# Adjustment of the biaxial strain in the (11-20) plane for a chosen volume per atom of GaAlSb2 (P3m1)

Calculations with VASP at the PBEsol level were used to find the biaxial strain in the (11-20) plane for which the volume per atom of GaAlSb2 (P3m1) lies within 0.06 Å³ of 29.76 Å³. Only a fixed set of settings could be run, namely -1, 0, +1 and +2 %.

The starting point was 0 %, where the value came out as 28.94 Å³. The last result was too low, and because stretching a crystal usually gives it more volume, the following run used +1 %. It returned 29.34 Å³. From a straight line through the previous two runs, I estimated about +2.1 %. The nearest setting available was +2 %, where the value came out as 29.77 Å³. This falls within the tolerance, and the search was complete.